## Search over strain along [111] under uniaxial stress for a target volume per atom of AlAs (zinc blende)

At which strain along [111] under uniaxial stress does the volume per atom of AlAs (zinc blende) reach 22.92 Å³, within 0.01 Å³? PBEsol calculations in VASP are used to find out. No settings other than 0, +0.75, +1.5 and +2.25 % can be run.

A first calculation at +0.75 % returns 23.02 Å³. The value so far is too high. Since stretching a crystal usually gives it more volume, the next run uses 0 %, which gives 22.92 Å³. With the result this close to 22.92 Å³, within the tolerance, no further runs are needed. The search took two runs.